The question is at which biaxial strain in the (001) plane the strain normal to the plane of Zr2Ti3N5 (C2/m) reaches 1.0 %, within 0.1 %. Calculations with LDA in CP2K answer it. Runs can be carried out at -1.5, -0.75, +0.75 and +1.5 % and at no other settings.

The first run is at −0.75 %. It gives 0.5 %. The last value was too low. It is known that a crystal that is stretched in a plane usually gets thinner across it. We therefore try −1.5 %. With this setting the result is 1.0 %. The result falls inside the tolerance. The search is complete.